We have 13 crystals that contain phosphorus and want one whose transverse speed of sound is 3.1 km/s, give or take 0.1 km/s. The transverse speed of sound is calculated with UPET at the PET-OMAD-S level, one crystal at a time. Earlier calculations give the volume per atom for every candidate, as shown here.

```
candidate,structure,volume per atom (Å³)
Ga2CuPS2,I-4m2,18.896
AlCdPS,R3m,22.178
Ga4P3N,P-43m,17.599
GaAlP2,R3m,20.292
Al4Ga4Sb6PN,I-42m,24.794
AlGa2InP4,P-4m2,21.456
AlP,NiAs type,15.889
Mg3Sb2As2P2,P-42m,26.302
Al7InSb3As2P3,Pm,24.631
LaScP2,P4/mmm,23.033
Ga3BP4,P-43m,17.628
In6SbAs2P3,P-4m2,27.735
In3SbAsP,Cm,29.145
```

For crystals that contain phosphorus, earlier results suggest that the transverse speed of sound is mostly lower where the volume per atom is larger. This is our guide in choosing the next candidate.

We start with AlCdPS, whose transverse speed of sound comes out as 2.8 km/s. That falls short of the target, so we choose a candidate with a smaller volume per atom, namely GaAlP2 at 20.292 Å³. The calculation gives 3.5 km/s. The last two results define a straight line that reaches the target at a volume per atom of about 21.370 Å³. AlGa2InP4, with 21.456 Å³, is the closest of the remaining crystals, and it gives 3.1 km/s. This is close enough, so this crystal is our answer after three runs.